Goal: find the biaxial strain in the (0001) plane at which the mean nearest-neighbour distance of LiBSe2 (P3m1) reaches 2.078 Å, within 0.002 Å. Calculations with revPBE+D3(BJ) in CP2K 2026.2 answer this. We can run at -1.5, 0, +1.5 and +3 %, nothing in between.

At 0 % the result is 2.087 Å. Next run: -1.5 %, chosen because the value is too high and stretching a crystal usually moves its atoms apart. It gives 2.077 Å. This is within the tolerance, so the search ends. Exactly 2.078 Å would need about -1.35 %, interpolated between the runs.